Calculations with PBE in SIESTA are used to determine the biaxial strain in the (001) plane at which ZnCoNiSn (P4mm) attains a volume per atom of 14.060 Å³, to within 0.030 Å³. At our disposal are runs at the settings -2.4, -1.2, 0, +1.2 and +2.4 % and at no others, and it is within this set that the answer has to be found.

Starting at +2.4 %, one obtains 14.233 Å³. It is known that stretching a crystal usually gives it more volume. With the current value too high, this fixes the side on which the search must continue, and the run with +1.2 % returned 14.051 Å³. The result falls within the tolerance of the target, and the search is complete after two runs.